Which of 12 crystals of space group P-3m1 has a Debye temperature of 699 K, within 20 K? We calculate the Debye temperature with PBEsol in the unnamed plane-wave code, one candidate after another.

For each candidate, the volume per atom is already known from earlier calculations:

| candidate | volume per atom (Å³) |
|---|---|
| V3MoC2 | 11.0 |
| ZrHf2C2N | 12.2 |
| Ba2Ag2BiAs | 29.4 |
| ZrWN2 | 10.9 |
| Ba3Ti2SnO9 | 13.0 |
| WMo3N4 | 9.8 |
| Ce2GdO3 | 14.6 |
| InCu2Au | 15.8 |
| Zr2SiN3 | 10.4 |
| Y2O3 | 13.3 |
| ZrMoN2 | 10.8 |
| ZrCrN2 | 10.4 |

For crystals of space group P-3m1, earlier results link a larger volume per atom to a mostly lower Debye temperature, and the search relies on this link. For the first candidate, ZrWN2, the calculation yields 597 K. Since the result is too low, the next candidate has a smaller volume per atom. We choose Zr2SiN3 (10.4 Å³) and obtain 660 K. To bring the result up, we take a crystal with a smaller volume per atom, namely WMo3N4 at 9.8 Å³. Its result is 703 K. With this value within the tolerance, the search has found its crystal after three runs.